The search covers 14 crystals that contain zinc for a band gap of 1.3 eV, within 0.1 eV. Each candidate is run separately with HSE06@PBE in GPAW. Structures come from an earlier relaxation with r2SCAN.

Known mean atomic mass of the candidates:

```
candidate      structure  mean atomic mass (u)
Zn3Cd2HgS6            P1                  67.8
Mg3ZnSe2S2            Cm                  45.0
Zn4Cd2SnPbTe8         Pm                 114.6
MgZnO2          I4_1/amd                  30.4
Mg3Zn2CdTe6           Cm                  90.1
ZnHgS2               R3m                  82.5
Mg2Zn2SiGeO8          Cm                  29.1
ZnS             P4_2/mnm                  48.7
Zn3Cd3TeS5          P3m1                  68.4
MgZn2CdO4           P3m1                  41.4
Zn6Te4SeS             P3                  84.5
Zn6Te5S            P-4m2                  88.5
Mg5ZnO6             P31m                  23.6
Ca5ZnO6            P-6m2                  30.1
```

The choice is guided by earlier results for crystals that contain zinc: a higher mean atomic mass has mostly come with a smaller band gap.

Starting with Ca5ZnO6, the calculated band gap is 3.8 eV. To come down, the next choice is Zn6Te5S, whose mean atomic mass of 88.5 u is higher. It gives 2.0 eV. A straight line through the last two results puts the target at a mean atomic mass of about 111.2 u. Of those left, Zn4Cd2SnPbTe8 comes nearest (114.6 u) and gives 1.3 eV. This crystal fits the target, so the search stops here.